Which of 11 crystals that contain selenium has a mean nearest-neighbour distance of 2.8483 Å, within 0.0200 Å? Candidates are run in turn with PBEsol in GPAW.

Candidates and their known mean atomic masses:

| candidate | structure | mean atomic mass (u) |
|---|---|---|
| AgSe | rock salt | 93 |
| Ge3SnSe4 | R3m | 82 |
| AlInSe2 | I4/mcm | 75 |
| MgHg2SeS2 | I-4m2 | 95 |
| MnIn2AgSeS3 | Cm | 71 |
| NbCu3Se4 | I-42m | 75 |
| Na2AlBSe4 | I-4 | 50 |
| MgPb3Te2Se2 | P3m1 | 132 |
| Be3HgSe2S2 | Pmm2 | 56 |
| FeSe4 | C2/m | 74 |
| Pb2SeS | P-4m2 | 131 |

For crystals that contain selenium, earlier results link a higher mean atomic mass to a mostly larger mean nearest-neighbour distance. The next candidate is chosen on that basis. The first candidate is MgPb3Te2Se2. Its mean nearest-neighbour distance comes out as 2.8773 Å. The result is too high. Pb2SeS, with a lower mean atomic mass (131 u), follows and gives 2.8550 Å. This crystal meets the target, and no further candidates need to be checked.